Biaxial strain in the (001) plane required for a target band gap in ZnInSiN3 (Cc)

The question here is at which biaxial strain in the (001) plane the band gap of ZnInSiN3 (Cc) reaches 1.93 eV, within 0.01 eV. Calculations with r2SCAN in VASP are used to answer it. The available settings are limited to -1.2, 0, +1.2 and +2.4 %, and no runs are possible between or beyond them.

At 0 %, the first calculation gives 1.98 eV. Since the result is too high and the direction is not known from a single run, we try −1.2 %. This gives 2.02 eV.

The straight line through the last two points crosses the target at about +1.5 %. Running at +1.2 %, the closest available setting, gives 1.94 eV. That result is close enough to 1.93 eV, and the search stops.